This search finds the biaxial strain in the (10-10) plane that gives V2GaC (P6_3/mmc) a strain normal to the plane of -0.7 %, within 0.1 %. Each run is a PBEsol calculation in the unnamed plane-wave code. The accessible settings are limited to -2.4, -1.2, +1.2 and +2.4 %.

The first run, at -2.4 %, gives 1.5 %. It is known that a crystal that is stretched in a plane usually gets thinner across it. The value so far is too high, so the search continues with -1.2 %, which yields 0.7 %.

By a linear estimate the target lies at about +0.9 %. The run at +1.2 %, the nearest setting, gives -0.7 %. That result meets the target of -0.7 % within the tolerance. The search stops after three runs.